The task: find the pressure that gives MgCdHF3 (Cmcm) a lattice parameter c of 6.6209 Å, within 0.0100 Å. We calculate with PET-OMat-S in UPET. Our data set gives results at 0, 3, 6, 9 and 12 GPa only.

At 0 GPa the calculation gives 6.7030 Å. Here pressure usually shortens the lattice parameters. Our result is too high, so 3 GPa is the sensible next step. It yields 6.6153 Å. This meets the target of 6.6209 Å. The search ends. Interpolation between the runs puts exactly 6.6209 Å at about 2.81 GPa.